For SnO2 (rutile), we search for the share of O replaced by P that yields a distance to the site's neighbours of 2.360 Å within 0.005 Å, running HSE06 calculations in the unnamed plane-wave code. We restrict the runs to 0, 3.12, 6.25 and 12.5 %, and no intermediate settings are computed.

We begin at 12.5 % and obtain 2.423 Å. With the first run at the edge of the range and its value too high, every remaining candidate lies on one side. The search turns to 3.12 % and obtains 2.359 Å. This is within the tolerance of the target value, so the search ends.